# Controlling the Fermi velocity of Co3Pd (R-3m) by biaxial strain in the (0001) plane

The question is at which biaxial strain in the (0001) plane the Fermi velocity of Co3Pd (R-3m) reaches 2.878 ×10⁵ m/s, within 0.010 ×10⁵ m/s. Calculations with PBE in VASP answer it. Calculations are available only at -2.25, -1.5, -0.75 and 0 %, so the answer must be chosen from these settings.

A first calculation at -1.5 % yields 2.961 ×10⁵ m/s. This is too high, and one run does not show which way to go, so a second run follows at -0.75 %. It gives 2.899 ×10⁵ m/s. As the previous step helped but did not suffice, the setting is moved on to 0 %. The result is 2.848 ×10⁵ m/s. With 2.878 ×10⁵ m/s lying between the results for the adjacent settings -0.75 % and 0 %, and neither result within the tolerance, no setting qualifies. The result for -0.75 %, 2.899 ×10⁵ m/s, is the closest. Linear interpolation suggests about -0.44 % as the setting that would reach the target.